Aim: find the biaxial strain in the (11-20) plane at which Co3Ni4Ge4 (P3m1) has a strain normal to the plane of 0.92 %, within 0.10 %, using PET-OMat-S in UPET. We can run at -1, -0.5, +0.5 and +1 % only.

First run at +0.5 %: -0.48 %.

A crystal that is stretched in a plane usually gets thinner across it. With the current value too low, the next setting is -1 %, which yields 0.99 %. The target, 0.92 %, is reached within tolerance, so the search ends here after two runs.